## Finding the biaxial strain in the (001) plane that gives WP2 (C2/m) a wanted density

The aim is to find the biaxial strain in the (001) plane at which WP2 (C2/m) has a density of 9.24 g/cm³, to within 0.01 g/cm³. Runs are made with PET-OMat-S in UPET. Possible runs are restricted to the settings -1.5, -1, -0.5 and 0 %.

The first run, at 0 %, gives 9.12 g/cm³.

So far the result is too low. From physics we know that stretching a crystal usually lowers its density. Following that, the next run is at -1 %, which gives 9.24 g/cm³. Since this lies within the tolerance, the setting is accepted and the search ends.